# Determination of the pressure required for a given shear modulus of ZrGeO4 (I4_1/a)

The question is at which pressure the shear modulus of ZrGeO4 (I4_1/a) reaches 101.2 GPa, within 0.4 GPa. It is answered by calculations with PBEsol in VASP 6.6.1. At settings other than 0, 5, 10 and 15 GPa, no runs could be done.

The search begins at 5 GPa, where the result is 96.4 GPa. This value is too low. Since a single run does not indicate in which direction to proceed, a second run is made at 0 GPa. It gives 92.1 GPa. A straight line through the last two runs reaches the target at about 10.6 GPa. The nearest available setting is 10 GPa, which gives 99.2 GPa. A straight line fitted through the two latest points meets the target near 12.8 GPa. The closest setting available, 15 GPa, yields 101.0 GPa. Since this value satisfies the tolerance, the search terminates after four runs.